Which of 12 crystals that contain germanium has a mean nearest-neighbour distance of 2.40 Å, within 0.04 Å? To answer this, the candidates are calculated one at a time with r2SCAN in the unnamed plane-wave code.

The table below lists the mean atomic mass of each candidate. These values are already known.

| candidate | mean atomic mass (u) |
|---|---|
| SiGe (wurtzite) | 50.4 |
| SiGeO4 (I4_1md) | 27.5 |
| GeS (WC type) | 52.3 |
| SrAlGaGe2O8 (P3) | 35.2 |
| GeSnO4 (Imm2) | 42.6 |
| Hf3Si4GeO16 (P1) | 40.7 |
| GeSnSeS (R3m) | 75.6 |
| SiGeN2O (Cc) | 28.9 |
| SiGeSn2O8 (C2/m) | 38.8 |
| GeSn4Te4Se (R3m) | 113.7 |
| ZrSi3Ge2O12 (P1) | 28.5 |
| SrAl2Ge2 (P-3m1) | 57.4 |

The choice is guided by earlier results. For crystals that contain germanium, those with a higher mean atomic mass mostly show a larger mean nearest-neighbour distance.

1. The first candidate is SiGeN2O. Its mean nearest-neighbour distance comes out as 1.69 Å.
2. The value is too low. So the search moves to a higher mean atomic mass. The next candidate is SrAl2Ge2 (57.4 u), which gives 2.68 Å.
3. By a linear estimate, the target needs a mean atomic mass of about 49.3 u. Among the remaining crystals, SiGe is closest (50.4 u). It gives 2.40 Å.

That matches the target. No further crystal needs to be checked.